## Looking through crystals of two elements for the minimum direct gap we are after

We have 12 crystals of two elements. We want one with a minimum direct gap of 5.472 eV, give or take 0.300 eV. Each candidate is calculated separately with HSE06+SOC in the unnamed code. The geometries were fixed in advance. They had been relaxed with PBE.

Each candidate comes with a known mean atomic mass. The table shows these values.

| candidate | structure | mean atomic mass (u) |
|---|---|---|
| SrF2 | fluorite | 41.9 |
| YbTe | rock salt | 150.3 |
| GeS | R3m | 52.3 |
| ZnS | zinc blende | 48.7 |
| GeTe | R3m | 100.1 |
| ZnF2 | fluorite | 34.5 |
| Si3Sn | P-4m2 | 50.7 |
| SiGe | zinc blende | 50.4 |
| BaF2 | fluorite | 58.4 |
| CdF2 | fluorite | 50.1 |
| AlN | zinc blende | 20.5 |
| ZnTe | zinc blende | 96.5 |

Earlier results for crystals of two elements show a trend. Those with a higher mean atomic mass mostly have a smaller minimum direct gap. We use this to guide the choice.

We calculate ZnS first and get 3.207 eV. The result is too low, so the next mean atomic mass should be lower. AlN has 20.5 u. It gives 5.320 eV. That does it. AlN gives 5.320 eV, which counts as 5.472 eV. We needed two runs.